The question is at which pressure the lattice parameter c of WS2 (R3m) comes to 16.940 Å, within 0.010 Å. It was answered by calculations with GFN1-xTB using tblite. Runs are restricted to the settings 0, 0.5, 1 and 1.5 GPa.

The calculation at 0 GPa, the first of the series, gave 17.198 Å. The result up to this point was too high. This, together with the fact that pressure usually shortens the lattice parameters, led to 1 GPa being calculated next, and 17.020 Å was obtained.

By a linear estimate, the target is reached at about 1.45 GPa. The run at the nearest setting, 1.5 GPa, yielded 16.940 Å. With this, the target was reached to within the tolerance after three runs in total.